At which strain along [001] under uniaxial stress does the volume per atom of ScRu (CsCl type) come to 16.294 Å³, within 0.020 Å³? Calculations with PBE in GPAW answer this. Runs are possible at -3.6, -2.4, -1.2 and 0 % only.

The initial setting is -3.6 %, and the result is 16.250 Å³.

The current value is too low. It is known that stretching a crystal usually gives it more volume. This points the search to -1.2 %, and the run there gives 16.436 Å³.

Since the results at -3.6 % and -1.2 % bracket the target, the search continues at -2.4 %, between the two. This gives 16.345 Å³.

The settings -3.6 % and -2.4 % are neighbours, and the target of 16.294 Å³ lies between their results, but neither result falls within the tolerance. The closest is -3.6 %, with 16.250 Å³. A straight line between the two results reaches the target at about -3.0 %.